Selecting among crystals of space group Pm by minimum direct gap

Which of 12 crystals of space group Pm has a minimum direct gap of 0.80 eV, within 0.05 eV? The minimum direct gap is calculated with PBE+D3(BJ) in VASP, one candidate at a time.

Previous calculations supply the mean nearest-neighbour distance for all candidates. They are collected in the following table.

| candidate | mean nearest-neighbour distance (Å) |
|---|---|
| Zr3HfSe6S2 | 2.61 |
| Mo4Se5S3 | 2.45 |
| CrWO6 | 1.69 |
| Ga4In4Se7S | 2.55 |
| Mo4Se7S | 2.49 |
| Hf4SeS7 | 2.54 |
| ZrTiSeS5 | 2.34 |
| Al3InAs4 | 2.47 |
| W4TeSe7 | 2.55 |
| ZnSn5O6 | 2.15 |
| Mo4Te3S5 | 2.48 |
| WMo3Te2Se3S3 | 2.48 |

Guide for the search: in earlier results for crystals of space group Pm, a larger mean nearest-neighbour distance mostly came with a smaller minimum direct gap.

We start with Ga4In4Se7S and obtain 0.44 eV. This is too low, so the next candidate has a smaller mean nearest-neighbour distance: Mo4Se5S3, at 2.45 Å. It gives 1.15 eV. From a straight line through the two latest results, the target lies at a mean nearest-neighbour distance of roughly 2.50 Å. We take Mo4Se7S, with 2.49 Å, and obtain 1.06 eV. This is too high, so the next candidate has a larger mean nearest-neighbour distance: Hf4SeS7, at 2.54 Å. It gives 0.78 eV. That meets the tolerance. The search ends here after four runs.